Among 13 crystals that contain magnesium, I looked for one with a formation energy of -0.647 eV/atom, give or take 0.080 eV/atom. Each candidate was calculated separately with PBE in the unnamed code. For each candidate, the volume per atom is already available from earlier calculations:

| candidate | volume per atom (Å³) |
|---|---|
| MgRuO3 (R3c) | 10.597 |
| MgS (P6_3mc) | 23.117 |
| Mg2Zn2Si4P3N5 (P1) | 13.857 |
| LaMgTl (P-62m) | 28.987 |
| MgSn4Te4Se (I4mm) | 30.875 |
| Mg3SnO (Pm-3m) | 16.941 |
| Mg2Zn4Se5S (P3m1) | 24.067 |
| MgZnSi4O10 (Amm2) | 9.836 |
| MgCd2SnO4 (P4mm) | 15.447 |
| MgZnO2 (Pmn2_1) | 12.255 |
| Mg3ZnO4 (P4/mmm) | 9.766 |
| MgPb2TeSe2 (Immm) | 28.719 |
| Mg3CdHgSe5 (Imm2) | 28.183 |

Among crystals that contain magnesium, the earlier data show volume per atom and formation energy mostly rising together: a larger volume per atom usually means a higher formation energy. The choice of candidates follows that.

The first calculation is for MgSn4Te4Se. It gives -0.400 eV/atom.

That's too high, so next is a crystal with a smaller volume per atom: Mg3CdHgSe5, at 28.183 Å³. It gives -0.914 eV/atom.

A straight-line fit to the last two points suggests a volume per atom of about 29.581 Å³. That makes LaMgTl (28.987 Å³) the best remaining pick, and it comes out at -0.379 eV/atom.

That's above the target. Next is MgPb2TeSe2, whose volume per atom is smaller at 28.719 Å³, and it gives -0.659 eV/atom.

It's within the tolerance, so this is the one. Total: four runs.